Which of 11 crystals that contain gallium has a minimum direct gap of 1.330 eV, within 0.100 eV? Minimum direct gap is calculated for one candidate at a time with PBE in VASP 6.6.1. Before the property calculations, each structure was relaxed with PBEsol.

Mean atomic mass of the candidates, known in advance:

| candidate | mean atomic mass (u) |
|---|---|
| Ga2Se3 (Cc) | 75.3 |
| AlGa3Sb4 (R3m) | 90.4 |
| GaAlN2 (R3m) | 31.2 |
| AlGaIn2As4 (Cm) | 78.3 |
| AlGaCdS4 (I-4) | 48.2 |
| Al2GaP3 (P3m1) | 36.1 |
| Sc2GaInO6 (R3) | 37.0 |
| Al2GaSb3 (P3m1) | 81.5 |
| AlGa4As3P2 (I-4m2) | 59.3 |
| BaZrGa2O6 (P4/mmm) | 46.4 |
| Sc2GaN3 (I4/mmm) | 33.6 |

For crystals that contain gallium, earlier results indicate that the minimum direct gap is mostly smaller where the mean atomic mass is higher. Candidates are selected accordingly.

1. First calculated: GaAlN2, with a minimum direct gap of 2.692 eV.
2. The result exceeds the target. The next choice, AlGa4As3P2, has a higher mean atomic mass of 59.3 u and gives 1.268 eV.

Search complete: this crystal meets 1.330 eV.